## A target volume per atom among crystals of space group P3m1 that contain nitrogen

Calculations with GFN1-xTB in tblite 0.8.0 search 14 crystals of space group P3m1 that contain nitrogen for a volume per atom of 22.71 Å³, within 0.60 Å³. One candidate is calculated at a time.

The mean atomic mass of each candidate is already known. It is listed below.

```
candidate   mean atomic mass (u)
B4PN3                       14.5
AlIn3As3N                   76.3
B4AsN3                      20.0
AlB5P3N3                    18.0
Al2Ga6As7N                  63.2
Al6As3P2N                   38.6
GaB5AsN5                    22.4
HfTi5CN5                    41.7
In6As3P2N                   82.5
In3BN4                      51.4
Ti2CN                       30.4
TiV2MoN4                    37.7
B4SbN3                      25.9
HfV5CN5                     42.9
```

The search was guided by earlier results for crystals of space group P3m1 that contain nitrogen. In these, the volume per atom is mostly larger where the mean atomic mass is higher.

The first candidate is HfV5CN5. Its volume per atom is 8.77 Å³. The result is too low. The next crystal, In6As3P2N, has a higher mean atomic mass of 82.5 u. It yields 25.49 Å³. The last two results define a straight line. It reaches the target near a mean atomic mass of 75.9 u. AlIn3As3N, with 76.3 u, is closest. It yields 22.73 Å³. The crystal meets the condition. The search took three runs.